At what strain along [110] under uniaxial stress does the minimum optical phonon frequency of AlGaCo2 (P4/mmm) reach 174 cm⁻¹, within 1 cm⁻¹? Calculations with PET-OMat-S in UPET answer this. The available settings are 0, +1, +2 and +3 %. No others can be computed.

The first run, at 0 %, gives 184 cm⁻¹. The result is too high, and the first run sat at the edge of the range. So only one direction is left. Running +2 % gives 174 cm⁻¹. That is within the tolerance, so no further run is needed. Total: two runs.